Question: at which thickness of a film with (010) faces does the work function of Ni2SiGe (P2_1/m) reach 4.738 eV, within 0.001 eV? We answer this with PBEsol calculations in Quantum ESPRESSO. The list of possible settings is fixed: 5, 6.7, 8.4 and 10.1 Å. Runs at other settings are not possible.

We start at 5 Å. The result is 4.623 eV. The opening run used one end of the settings. Its value is below what we want. Only the settings on one side can help now. With 8.4 Å, the result is 4.741 eV.

The results at 5 Å and 8.4 Å bracket the target. We try 6.7 Å, which lies in between. The result is 4.738 eV. That is close enough to 4.738 eV. We stop after three runs.